We look for the strain along [100] under uniaxial stress at which BaCaTi2O6 (Imm2) has a mean nearest-neighbour distance of 2.0204 Å, within 0.0005 Å. The runs use PBE in VASP. We can only run the calculations at -3, -2, -1 and 0 %.

First run: 0 %, giving 2.0159 Å.

The first run used an end setting and gave a value that was too low. Only settings on one side remain. The next is −1 %, which gives 2.0192 Å.

The last step went the right way but not far enough. The next run, at −2 %, gives 2.0219 Å.

Between −2 % and −1 % there is no further setting to try. Their results enclose the target of 2.0204 Å, yet neither meets the tolerance. The best is −1 %, at 2.0192 Å. A linear estimate puts the target at about −1.4 %.